Calculations with PBEsol in VASP determine the biaxial strain in the (001) plane at which the strain normal to the plane of VPtTe4 (P2/m) comes to 2.710 %, within 0.300 %. Calculations are available only at -2.4, -1.2, +1.2 and +2.4 %.

Starting at +1.2 % gives −1.268 %. So far the value is too low, and a crystal that is stretched in a plane usually gets thinner across it. This points to −2.4 %, which gives 2.539 %. The target 2.710 % is met within the tolerance, which ends the search after two runs.